Among 13 crystals that contain gallium, one with a formation energy of −0.8604 eV/atom within 0.0300 eV/atom is sought. The calculations use r2SCAN in VASP 6.6.1, one candidate at a time. Earlier calculations already provide mean nearest-neighbour distance for all candidates, summarised in this table.

```
candidate            mean nearest-neighbour distance (Å)
Ga2InBN4 (P3m1)                                     1.82
GaAgHg2Se3S (Cm)                                    2.45
ZrHfGa (Ima2)                                       2.80
AlGa4InAs5P (Cm)                                    2.44
AlGa3In2Sb3As3 (Cm)                                 2.55
Al2Ga3InN6 (Pm)                                     1.92
GaIn2Sb3 (P-3m1)                                    2.96
GaSb (P4_2/mnm)                                     2.64
AlGaIn6N8 (Cm)                                      2.02
Ga4Te2Se3S (Cm)                                     2.41
Sc2GaInN4 (Pm)                                      2.04
AlGa2As3 (P6_3mc)                                   2.45
GaAgTe2 (I4/mcm)                                    2.81
```

The choice of candidates draws on earlier results for crystals that contain gallium, in which those with a larger mean nearest-neighbour distance mostly show a higher formation energy.

1. The first candidate is GaAgHg2Se3S, with a formation energy of −0.3923 eV/atom.
2. Since the result is too high, Al2Ga3InN6 is chosen next for its smaller mean nearest-neighbour distance of 1.92 Å, and it gives −0.8625 eV/atom.

This crystal is the one that was looked for, and the search ends here.